The task is to find, among 9 crystals that contain zinc, one with a formation energy of −0.3720 eV/atom ± 0.0400 eV/atom. Candidates are calculated one by one with PBEsol in Quantum ESPRESSO 7.5.

The mean atomic mass of each candidate is listed below. These values are already known.

```json
[
  {"candidate": "ZnCo2Ni", "structure": "P4/mmm", "mean atomic mass (u)": 60.5},
  {"candidate": "Zn5TeSe4", "structure": "I-4m2", "mean atomic mass (u)": 77.0},
  {"candidate": "ZnCoSO", "structure": "P3m1", "mean atomic mass (u)": 43.1},
  {"candidate": "Mg2ZnO3", "structure": "I4/mmm", "mean atomic mass (u)": 27.0},
  {"candidate": "ZnCd3Te4", "structure": "Cm", "mean atomic mass (u)": 114.1},
  {"candidate": "ZnTe", "structure": "zinc blende", "mean atomic mass (u)": 96.5},
  {"candidate": "ZnHg2TeSe2", "structure": "Immm", "mean atomic mass (u)": 125.4},
  {"candidate": "ZnCoS2", "structure": "Cm", "mean atomic mass (u)": 47.1},
  {"candidate": "ZnAgAsO4", "structure": "I-4", "mean atomic mass (u)": 44.6}
]
```

For crystals that contain zinc, earlier results link mean atomic mass and formation energy. A higher mean atomic mass usually comes with a higher formation energy. The next candidate is chosen on this basis.

1. The search starts with Zn5TeSe4, whose formation energy is −0.5961 eV/atom.
2. This is below the target. A candidate with a higher mean atomic mass is needed, and ZnCd3Te4 (114.1 u) is chosen. It gives −0.3574 eV/atom.

This is the crystal that was sought. The search ends.